Screening films with (010) faces for a target value of the ionisation energy

Using r2SCAN in VASP, the ionisation energy is calculated for one candidate after another, in order to find which of 12 films with (010) faces reaches 4.748 eV within 0.100 eV. All calculations use crystal structures that had previously been relaxed with PBEsol. The band gap of each candidate is known from earlier calculations and is listed below.

```
candidate	crystal structure	film	band gap (eV)
Mg3Se2S(010)	Cmc2_1	10.8 Å	3.4
AlGaIn3P5(010)	Imm2	8.1 Å	1.4
Ta2O5(010)	Cmmm	19.5 Å	1.3
LaSi(010)	Pnma	4.0 Å	0.4
AlIn2Sb2As(010)	Imm2	19.9 Å	0.8
BaSnS2(010)	P2_1/c	12.0 Å	2.1
Al4SbAs2P(010)	Cm	10.2 Å	0.9
Ga2In3AsP4(010)	Imm2	6.1 Å	0.3
Si2N2O(010)	Cmc2_1	11.0 Å	3.7
Bi2Sb2Te5Se(010)	Cm	8.6 Å	0.8
CdHg2Te3(010)	Imm2	13.8 Å	0.9
Sn2Sb2Te5(010)	Cm	12.4 Å	0.5
```

Since earlier results for films with (010) faces show that a larger band gap mostly accompanies a higher ionisation energy, this relation serves as a guide in choosing among the candidates.

The first crystal calculated is CdHg2Te3(010), with a result of 5.238 eV. To lower the result, the search moves to a smaller band gap: LaSi(010), with 0.4 eV, gives 2.642 eV. Since the value is too low, a candidate with a larger band gap is chosen, namely AlIn2Sb2As(010) (0.8 eV). The calculation gives 4.805 eV. The target is reached with AlIn2Sb2As(010), whose result is 4.805 eV. This required three runs.